The question is which biaxial strain in the (001) plane brings the strain normal to the plane of ZrHfNb2N4 (Pmm2) to −1.1 %, within 0.1 %. Each run uses PBEsol in VASP 6.6.1. Available settings for runs: -2, -1, +1 and +2 %, and none in between.

At −1 %, the result is 0.7 %. The value so far is too high. Since a crystal that is stretched in a plane usually gets thinner across it, the next run uses +2 %, which gives −1.2 %. The result lies within tolerance, and the search is complete after two runs. Interpolation between the runs gives about +1.84 % for exactly −1.1 %.